### The density of crystals of space group P4/mmm and the search for a target value

Here, 11 crystals of space group P4/mmm are candidates. One of them should have a density of 2.154 g/cm³, within 0.100 g/cm³. The candidates are calculated one by one with PBE, using the unnamed plane-wave code.

For each candidate, the mean atomic mass is known in advance. The values are as follows.

| candidate | mean atomic mass (u) |
|---|---|
| Ti2Si3 | 36.0 |
| ScGa3P2 | 52.7 |
| Ga7As | 70.4 |
| B2Te | 49.7 |
| SrTi | 67.7 |
| LaAs | 106.9 |
| Sc2ICl | 63.1 |
| Cd2SeO | 79.9 |
| CsTlH4 | 56.9 |
| CuH2 | 21.9 |
| ZrPb2O3 | 92.3 |

Earlier results are available for crystals of space group P4/mmm. They show that those with a higher mean atomic mass mostly have a higher density, and the candidates are chosen accordingly.

The first candidate is Sc2ICl. Its density comes out as 4.515 g/cm³. The result is too high. A lower mean atomic mass is therefore sought. Ti2Si3 is chosen (36.0 u), and it gives 2.143 g/cm³. The target of 2.154 g/cm³ is met by this crystal. The search stops here.